Task: find, among 12 crystals of three elements, a crystal whose Debye temperature is 247 K (tolerance 20 K). Method: PBEsol, program: SIESTA 5.4.2, one candidate per run.

From earlier calculations, the volume per atom of every candidate is known. The values are:

| candidate | structure | volume per atom (Å³) |
|---|---|---|
| TiMoN2 | P-6m2 | 9.711 |
| SrZrO3 | cubic perovskite | 14.127 |
| La3InSi | Pm-3m | 35.376 |
| SrNiF6 | R-3m | 11.787 |
| Pt4SeS3 | Pm-3m | 16.138 |
| ZnCuS4 | P2_1/c | 16.203 |
| Li3VO4 | I-42m | 10.688 |
| K3IO | Pm-3m | 29.201 |
| Ti3TaC4 | Pm-3m | 10.233 |
| AlB2As3 | P3m1 | 16.763 |
| Hf2SiN4 | spinel | 11.463 |
| Al2AsP | R3m | 21.965 |

In earlier results for crystals of three elements, the volume per atom and the Debye temperature mostly move in opposite directions: a larger volume per atom, a lower Debye temperature. This trend guides the search among the candidates.

The first candidate is La3InSi. Its Debye temperature comes out at 210 K.

Since the value is below the target, we move to a smaller volume per atom and take K3IO, whose volume per atom is 29.201 Å³. The result is 238 K.

This is the crystal that was looked for. The search took two runs.